Using PET-OMAD-S+D3(BJ) in UPET 0.3.1, I searched for the biaxial strain in the (010) plane at which AlIn3N4 (Cm) has a mean nearest-neighbour distance of 2.001 Å, within 0.001 Å. Only the settings -2.25, -1.5, -0.75 and 0 % are open to calculation here.

I started at 0 %, which gives 2.011 Å. The current value is too high. From physics, stretching a crystal usually moves its atoms apart. The next setting is therefore -1.5 %, and there the value is 2.000 Å.

The result meets the target of 2.001 Å within the tolerance, so the search ends after two runs. An interpolation between the runs gives about -1.364 % for exactly 2.001 Å.